The question here is which of 11 crystals that contain iron has a net spin moment per atom of 0.831 μB, to within 0.080 μB. We calculate the net spin moment per atom for one candidate at a time with TPSS in VASP 6.6.1. Before these calculations, all structures had been relaxed using PBE.

We already have the densities of states near the Fermi level of all the candidates from earlier work:

| candidate | structure | DOS within 0.2 eV of the Fermi level (states/eV per atom) |
|---|---|---|
| FeCo2Pd | P4mm | 0.8 |
| FeNiGe | P6_3/mmc | 1.0 |
| La2AlFeO6 | P4/mmm | 0.3 |
| Cr3Fe3Sn2 | P-6m2 | 0.7 |
| MnFe6Co | P4/mmm | 0.7 |
| Sc2AlFeO6 | Fm-3m | 0.3 |
| FeCo | C2/m | 0.7 |
| MnFeNiPt | Pmmm | 1.0 |
| Y2AlFeO6 | Fm-3m | 0.4 |
| La2ScFeO6 | P4/mmm | 0.4 |
| Fe2NiRu | P4/mmm | 1.5 |

Previous results for crystals that contain iron point to a trend: a higher density of states near the Fermi level mostly comes with a larger net spin moment per atom. The search follows this trend.

A first calculation, for Y2AlFeO6, yields a net spin moment per atom of 0.100 μB. Since the value is too low, a crystal with a higher density of states near the Fermi level comes next. That is Cr3Fe3Sn2, at 0.7 states/eV per atom, and it yields 0.908 μB. That matches the target of 0.831 μB, and the search stops after two runs.